## Finding the strain along [110] under uniaxial stress that gives Ge (P4_32_12) a chosen mean nearest-neighbour distance

Which strain along [110] under uniaxial stress gives Ge (P4_32_12) a mean nearest-neighbour distance of 2.508 Å, within 0.001 Å? To find out, we calculate the mean nearest-neighbour distance with Tersoff in LAMMPS 22 Jul 2025 at several settings. Only the settings -1.2, 0, +1.2 and +2.4 % are open to calculation, and no values in between can be tried.

The search opens with a run at 0 %, which gives 2.499 Å. So far the value is too low. Physics gives a clear hint here: stretching a crystal usually moves its atoms apart. Following that hint, we move to +1.2 % and obtain 2.505 Å. We moved in the right direction, but too little. The next run, further on at +2.4 %, gives 2.509 Å. This is within the tolerance, and the search ends here after three runs. For exactly 2.508 Å, interpolation between the runs suggests a setting of about +2.10 %.